Among 11 crystals of three elements, which one has a minimum direct gap of 1.48 eV to within 0.10 eV? I find out by calculating candidates one by one with PBE, in SIESTA 5.4.2. I list the formation energy of each candidate as found in earlier calculations.

\begin{tabular}{lrr}
\hline
candidate & structure & formation energy (eV/atom) \\
\hline
HfSnO4 & P2\_1/c & -2.487 \\
Sc2Sn2O7 & Fd-3m & -2.341 \\
Ca2PbF6 & P-3m1 & -3.554 \\
Li7InO4 & C2/m & -1.447 \\
SrCdF4 & R-3m & -3.166 \\
Cd2SeS & Cm & -0.650 \\
Mg2SiO4 & spinel & -2.805 \\
MgCdSe2 & R-3m & -0.894 \\
Na3Ag2F5 & Immm & -2.128 \\
HfSi4C5 & R3m & -0.128 \\
Li2HfO3 & C2/c & -2.864 \\
\hline
\end{tabular}

In earlier results for crystals of three elements, crystals with a higher formation energy mostly had a smaller minimum direct gap. I rely on this when picking the next candidate.

I start with Sc2Sn2O7 and obtain 2.49 eV.

Too high. I therefore pick Li7InO4, whose formation energy is higher at -1.447 eV/atom, and obtain 1.26 eV.

Too low. I therefore pick Na3Ag2F5, whose formation energy is lower at -2.128 eV/atom, and obtain 1.42 eV.

This crystal fits 1.48 eV, and it ends the search after three runs.